It is asked at which biaxial strain in the (0001) plane the density of Al3GaInN5 (R3m) reaches 4.58 g/cm³, within 0.01 g/cm³. The question is answered by calculations with MACE-MPA-0 in MACE 0.3.16. The settings open to calculation are restricted to -2, -1, 0, +1 and +2 %.

The starting point is 0 %, for which 4.72 g/cm³ is found. The value obtained so far is too high. Since stretching a crystal usually lowers its density, the next run is made at +2 %, which gives 4.58 g/cm³. At +2 %, a value of 4.58 g/cm³ is obtained, which meets the target. In all, two runs were required.